In this part I wanted to find out at which pressure the minimum direct gap of Mg3ZnCd4Te8 (I-4m2) reaches 2.328 eV, within 0.007 eV. To answer this I ran calculations with mBJ in VASP. The atomic positions and cell shapes come from a relaxation that I had done before with PBEsol. My calculations are limited to the settings 0, 0.5, 1 and 1.5 GPa.

For a starting point I chose 0 GPa. This gave 2.312 eV. I began with the extreme setting, but the value it gave was too low. All remaining settings lay on one side of it. With 1 GPa I obtained 2.380 eV. One of the runs at 0 GPa and 1 GPa was above the target and the other below, so I chose 0.5 GPa between them and got 2.346 eV. I found no setting that works. The neighbouring settings 0 GPa and 0.5 GPa give results on either side of 2.328 eV, yet both are outside the tolerance. Of the two, 0 GPa comes closest with 2.312 eV, and a linear estimate puts the target at about 0.24 GPa.